Using HSE06@PBE in GPAW, we calculate the ionisation energy of 10 films with (0001) faces one by one until a value of 4.65 eV, within 0.09 eV, is found. The crystal structures used here had been relaxed beforehand with PBE.

We begin from the band gap of the candidates, taken from earlier calculations and given in the table that follows.

```
candidate         crystal structure                     film  band gap (eV)
Ge3N4(0001)                       –    8 Å, N at the surface            1.9
MgSnO3(0001)                    R-3                   19.0 Å            4.3
MgSiO3(0001)                    R-3                    4.6 Å            4.8
SrCd2P2(0001)                     –  15 Å, Cd at the surface            1.4
In2O3(0001)                    R-3c                   12.3 Å            2.6
Rh2O3(0001)                    R-3c                    9.3 Å            1.6
GaP(0001)                      R-3m                    6.4 Å            2.5
MgO(0001)                         –  11 Å, Mg at the surface            4.9
Si15Sb2N18(0001)                  –   7 Å, Sb at the surface            2.2
GeO2(0001)                   P3_121                    7.7 Å            4.2
```

To guide the choice, we rely on earlier results for films with (0001) faces: in these, a larger band gap is mostly found together with a higher ionisation energy.

Starting with MgSnO3(0001), we obtain an ionisation energy of 7.45 eV. To bring the value down, the next candidate is Rh2O3(0001), with a smaller band gap, namely 1.6 eV. Its result is 6.02 eV. Too high. Following the rule of thumb, we move to a smaller band gap and calculate SrCd2P2(0001) (1.4 eV), which gives 4.62 eV. With this value inside the tolerance, the search is complete after three runs, and this crystal is the one sought.